## Screening point defects in crystals that contain gallium for a given maximum gap near the Fermi level

To find which of 13 point defects in crystals that contain gallium has a maximum gap near the Fermi level of 3.413 eV within 0.100 eV, we run LDA calculations in CP2K 2026.2, one candidate at a time. For reference, the following table lists the distance to the site's neighbours of each candidate, taken from earlier calculations.

| candidate | crystal structure | defect | mean distance to neighbours (Å) |
|---|---|---|---|
| Al2GaAs2P | I-4m2 | 10% Se | 2.52 |
| GaAl3N4 | Pm | Zn-doped, cell of 32 atoms | 1.98 |
| Ga4Se3S | P3m1 | 6.25% Si | 2.37 |
| AlGa4P5 | R3m | Si-doped, cell of 30 atoms | 2.37 |
| GaAgTe2 | I-42d | In-doped, cell of 32 atoms | 2.77 |
| Ga4As3P | R3m | 6.25% Zn | 2.39 |
| Ga2AsP | P-4m2 | 5% Hg | 2.51 |
| AlGa4Sb5 | Cm | P-doped, cell of 30 atoms | 2.40 |
| AlGa2In3P6 | P3m1 | 5.56% Ge | 2.53 |
| Al2GaIn2Sb5 | Cm | 25% Hg | 2.76 |
| GaBO3 | R-3c | 16.7% N | 1.44 |
| AlGa4As5 | I-4 | Pb-doped, cell of 40 atoms | 2.66 |
| AlGa3P4 | P3m1 | 8.33% Si | 2.27 |

Looking at earlier results for point defects in crystals that contain gallium, a larger distance to the site's neighbours usually comes with a smaller maximum gap near the Fermi level. The search makes use of this.

Our first calculation, for Al2GaAs2P with 10% Se, yields 1.377 eV. The value falls short, so we move to Zn-doped GaAl3N4, with a smaller distance to the site's neighbours of 1.98 Å, and obtain 3.422 eV. That settles it: this is the crystal the search set out to find.